Which of 11 crystals of space group P3m1 has a minimum direct gap of 2.32 eV, to within 0.20 eV? To answer this, the minimum direct gap is calculated for one candidate at a time, with G0W0@PBE in ABINIT. The calculations use structures that had previously been relaxed with LDA. The table below gives the mean atomic mass of each candidate, which is known in advance.

| candidate | mean atomic mass (u) |
|---|---|
| Ga2InN3 | 49 |
| GaInN2 | 53 |
| Si3Ge | 39 |
| Cd3Te2Se | 112 |
| CaZnO2 | 34 |
| AlGaSbAs | 73 |
| LaScO3 | 46 |
| Mg2TeS | 52 |
| YInN2 | 58 |
| LaYO3 | 55 |
| Al2GaP3 | 36 |

The choice is guided by earlier results for crystals of space group P3m1, in which those with a higher mean atomic mass mostly have a smaller minimum direct gap.

1. The search begins with GaInN2, for which the calculation gives 0.90 eV.
2. Since the value falls short of the target, the next candidate should have a lower mean atomic mass. This is CaZnO2, at 34 u, which yields 3.11 eV.
3. Assuming a straight line through the last two results gives an estimated mean atomic mass of 41 u. Of the candidates still open, Si3Ge, with 39 u, is closest. It gives 1.29 eV.
4. That is too low, so the next candidate is a crystal with a lower mean atomic mass: Al2GaP3, whose mean atomic mass is 36 u. It gives 3.05 eV.

This brings the search to a close after four runs. The target was 2.32 eV, and the results indicate that the wanted crystal should have a mean atomic mass between 36 u and 39 u. Since no untried candidate lies between these values, nothing further is computed. The best approach came from Al2GaP3, at 3.05 eV.